Target shear modulus within crystals that contain lead

Calculations with MACE-MPA-0 in MACE, one candidate at a time, look for a shear modulus of 30.14 GPa within 2.00 GPa among 13 crystals that contain lead. From previous calculations, the candidates have the following formation energies:

| candidate | formation energy (eV/atom) |
|---|---|
| SnPb3O6 (R-3) | -1.3033 |
| GeSnPb8C6 (F-43m) | 1.2084 |
| BaNb2PbO6 (Fm-3m) | -2.4844 |
| Ce2CdPt2Pb (Cm) | -0.7304 |
| Pb8TeSe6S (P2/m) | -0.5437 |
| CuPbO2 (P4/mmm) | -0.8598 |
| Si3Sn3Pb4 (Cm) | 0.2324 |
| SrSiGePbO6 (Pmmm) | -2.1367 |
| V4Ni4Si3Pb (P-43m) | -0.1325 |
| Ca3PbO4 (C2/m) | -2.5714 |
| SiGePbC (I2_12_12_1) | 0.4588 |
| InPbSe2 (P4/mmm) | -0.4871 |
| MgSn2PbO6 (R3) | -1.8573 |

For crystals that contain lead, earlier results link a higher formation energy mostly to a lower shear modulus. The choice of candidates follows this. The first candidate, Ca3PbO4, gives 57.92 GPa. The value is above the target, so the next candidate has a higher formation energy. This is SnPb3O6 (-1.3033 eV/atom), which gives 48.92 GPa. Above the target, so a higher formation energy is tried next. InPbSe2, at -0.4871 eV/atom, gives 18.16 GPa. The last two results, joined linearly, point to a formation energy of about -0.8050 eV/atom. Of those left, CuPbO2 is closest (-0.8598 eV/atom). Result 37.17 GPa. Linear estimate for formation energy: about -0.7220 eV/atom. Next Ce2CdPt2Pb, the nearest remaining at -0.7304 eV/atom: 22.18 GPa. Search ended without a match after five runs. The results so far and the search rule place the wanted formation energy between -0.8598 eV/atom and -0.7304 eV/atom, but no untried candidate falls in that range. Closest result: CuPbO2, with 37.17 GPa.